Runs with PET-MAD-S 1.6 in UPET 0.3.1 determine at which share of Sb replaced by As the volume per atom of InSb (zinc blende) equals 33.129 Å³, within 0.300 Å³. For this question, the workflow performs runs at 0, 25, 50, 75 and 100 % and at no intermediate setting.

At 50 %, the first calculation yields 31.562 Å³.

The value lies below the target. A single run gives no direction, so we try 0 % next and obtain 34.975 Å³.

A linear estimate from the last two runs puts the target near 27 %. We run at 25 %, the closest available setting, and obtain 33.234 Å³.

With the result inside the tolerance around the target of 33.129 Å³, the search finishes after three runs.

For reference, the following table lists the runs described above in chronological order.

```json
[
  {"share replaced (%)": 50, "volume per atom (Å³)": 31.562},
  {"share replaced (%)": 0, "volume per atom (Å³)": 34.975},
  {"share replaced (%)": 25, "volume per atom (Å³)": 33.234}
]
```